### Search over strain along [11-20] under uniaxial stress for a target volume per atom of SnPbSe2 (R-3m)

The volume per atom of SnPbSe2 (R-3m) was to be brought to 28.65 Å³, within 0.02 Å³, by choice of the strain along [11-20] under uniaxial stress. The runs used r2SCAN in the unnamed code. Only the settings 0, +1.2, +2.4 and +3.6 % were available for the runs.

The search began at 0 %, which gave 28.38 Å³. Because stretching a crystal usually gives it more volume and the value so far was too low, the setting +1.2 % was tried next. It gave 28.51 Å³. A straight line through the last two runs reached the target at about +2.5 %. The nearest setting available, +2.4 %, gave 28.64 Å³. This was close enough to 28.65 Å³, and the search was closed after three runs.